Among 16 crystals that contain tantalum, I searched for one with a maximum zone-centre phonon frequency without LO shift of 650 cm⁻¹, within 10 cm⁻¹. The calculations used PET-OMat-S in UPET 0.3.1, one candidate per run. Earlier calculations give the bulk modulus of each candidate. Here they are:

```
candidate   structure  bulk modulus (GPa)
TaAlN2            P-6               233.0
HfTa2Si6         C222               166.7
Ta2WMoSi8        Cmm2               191.0
Ta2NbC3        I4/mmm               304.0
Ti4TaN5         P-6m2               268.3
Ta3WO8           Pmmm               220.8
Zr3TaSi8         C222               131.3
TaNb3O8          Cmmm               235.7
LaTaP2Cl2        R-3m                62.7
Ta3Nb4N7         I4mm               297.3
TaNiSi4          R-3m               138.2
Ti3Ta2VN6        Amm2               290.2
Ta6ZnNi          Pm-3               178.7
HfTiTa2Si4       Pmmm               152.5
Ta4AlGeC2       P-6m2               195.3
Ta2NbN3        Pmc2_1               299.8
```

The choice was guided by earlier results for crystals that contain tantalum. In those, a higher bulk modulus mostly came with a higher maximum zone-centre phonon frequency without LO shift.

1. TaAlN2 came first. Its maximum zone-centre phonon frequency without LO shift is 682 cm⁻¹.
2. The result is above the target. I moved to a crystal with a lower bulk modulus, Ta3WO8 with 220.8 GPa. It comes out at 760 cm⁻¹.
3. The rule of thumb doesn't hold for Ta3WO8. Its result moved away from the target, so bulk modulus is not the whole story. To bring the value down, we need a lower bulk modulus. Ta6ZnNi has 178.7 GPa and gives 246 cm⁻¹.
4. Joining the last two results with a straight line, the target falls at a bulk modulus of about 211.8 GPa. Of the remaining crystals, Ta4AlGeC2 is closest, at 195.3 GPa. It gives 649 cm⁻¹.

This is the one. The search among the crystals stops here.